We search for the thickness of a film with (11-20) faces that gives Cd2TeSe (P3m1) an ionisation energy of 5.83 eV within 0.01 eV. The ionisation energy is calculated with HSE06@PBE in GPAW. The crystal structures had been relaxed beforehand with a different method, PBEsol. Only the settings 6.7, 8.9, 11.1 and 13.3 Å are available for calculation.

A first calculation at 6.7 Å gives 6.06 eV.

A value that is too high at the end of the range leaves only one direction open. This was the case for the first run. The next run used 8.9 Å. The calculation gave 6.02 eV.

The change was in the right direction but too small. A run further on, at 11.1 Å, gives 5.88 eV.

The last step went the right way but not far enough. The next run, further on at 13.3 Å, gives 5.83 eV.

This is within the tolerance. The search is complete.